# Selecting among crystals of three elements by effective hole mass

Which of 9 crystals of three elements has an effective hole mass of 0.467 mₑ, within 0.050 mₑ? To answer this, the effective hole mass is calculated for one candidate at a time with PW91 in ABINIT. The structures used had previously been relaxed with PBEsol. Previous calculations give the band gap for each of the candidates. These values are set out in the table that follows.

```
candidate        band gap (eV)
TiSiC2 (R3m)             1.290
GaAl3As4 (P3m1)          1.085
Si5SnC6 (P3m1)           0.742
Al3GaSb4 (P3m1)          0.450
AlInO3 (R3c)             2.467
ZrSO (P4/nmm)            0.721
Li2AgCl3 (Immm)          2.640
ScInN2 (R-3m)            1.923
GaAl3N4 (P3m1)           3.353
```

Previous work on crystals of three elements shows that a larger band gap usually goes with a larger effective hole mass. Within crystals of three elements, this serves as a guide when choosing which candidate to calculate.

The first candidate is TiSiC2, with an effective hole mass of 1.412 mₑ.

The value is too high. A crystal with a smaller band gap is taken next, Al3GaSb4 (0.450 eV), and gives 0.138 mₑ.

On a straight line through the two latest results, the target corresponds to a band gap of about 0.667 eV. Among the remaining candidates ZrSO is nearest, with 0.721 eV. Its value is 0.471 mₑ.

Being within the tolerance, this crystal satisfies the search, and no further candidates are examined.